Among 12 crystals of space group P3m1, one is sought whose elastic constant C11 equals 74 GPa within 3 GPa. Each candidate is calculated in turn with PET-MAD-S 1.6 in UPET 0.3.1. From earlier calculations, the mean nearest-neighbour distance is known for every candidate. The values are shown below.

```
candidate    mean nearest-neighbour distance (Å)
Al3AsP2                                    2.385
CuSbS2                                     2.392
MgZn3Te2Se2                                2.546
Ge7SnPb4                                   2.632
Al3In3Sb4P2                                2.573
Al8Sb3As2P3                                2.467
InAuSb2                                    2.707
Al2SbAs                                    2.526
Zr3WMo2N6                                  2.232
MgCu5Se3S3                                 2.284
Hg4TeS3                                    2.595
ZnCdTe2                                    2.697
```

Among crystals of space group P3m1, a larger mean nearest-neighbour distance has mostly gone with a lower elastic constant C11 in earlier results, and the search makes use of this.

Starting with Al8Sb3As2P3, the search obtains an elastic constant C11 of 113 GPa.

This is too high, so the next candidate should have a larger mean nearest-neighbour distance: Al2SbAs, with 2.526 Å. It gives 102 GPa.

A straight line through the last two results places the target at a mean nearest-neighbour distance of about 2.676 Å. Of the remaining candidates, ZnCdTe2 comes nearest, with 2.697 Å, and it gives 61 GPa.

From the last two results, a linear estimate puts the target at a mean nearest-neighbour distance of about 2.643 Å. The best match among the remaining candidates is Ge7SnPb4, with 2.632 Å. It gives 75 GPa.

This crystal meets the target of 74 GPa within the tolerance, and the search ends after four runs.